## Selecting from crystals of two elements by Debye temperature

Find which of 15 crystals of two elements has a Debye temperature within 10.0 K of 117.0 K. Each candidate is calculated in turn, using CHGNet 0.3.0 in the chgnet package.

The table gives the known mean atomic mass of each candidate.

```json
[
  {"candidate": "NbAs", "structure": "I4_1md", "mean atomic mass (u)": 83.9},
  {"candidate": "GaP", "structure": "wurtzite", "mean atomic mass (u)": 50.3},
  {"candidate": "InAs", "structure": "wurtzite", "mean atomic mass (u)": 94.9},
  {"candidate": "GaAs", "structure": "NiAs type", "mean atomic mass (u)": 72.3},
  {"candidate": "MgSc", "structure": "CsCl type", "mean atomic mass (u)": 34.6},
  {"candidate": "Mg2Si", "structure": "antifluorite", "mean atomic mass (u)": 25.6},
  {"candidate": "MoSi2", "structure": "I4/mmm", "mean atomic mass (u)": 50.7},
  {"candidate": "ZrZn", "structure": "CsCl type", "mean atomic mass (u)": 78.3},
  {"candidate": "DyAl2", "structure": "cubic Laves", "mean atomic mass (u)": 72.2},
  {"candidate": "TiN", "structure": "rock salt", "mean atomic mass (u)": 30.9},
  {"candidate": "ZrV", "structure": "CsCl type", "mean atomic mass (u)": 71.1},
  {"candidate": "LaAl2", "structure": "cubic Laves", "mean atomic mass (u)": 64.3},
  {"candidate": "CuCl", "structure": "wurtzite", "mean atomic mass (u)": 49.5},
  {"candidate": "Pt3Pb", "structure": "Cu3Au type", "mean atomic mass (u)": 198.1},
  {"candidate": "Ni3Si", "structure": "Cu3Au type", "mean atomic mass (u)": 51.0}
]
```

Among crystals of two elements, a higher mean atomic mass has mostly gone with a lower Debye temperature in earlier results, and we use this to choose.

First, DyAl2: 174.4 K.

The result is too high, so a crystal with a higher mean atomic mass comes next: InAs, with a mean atomic mass of 94.9 u. It gives 107.8 K.

That is close enough to the target, so this crystal is the answer.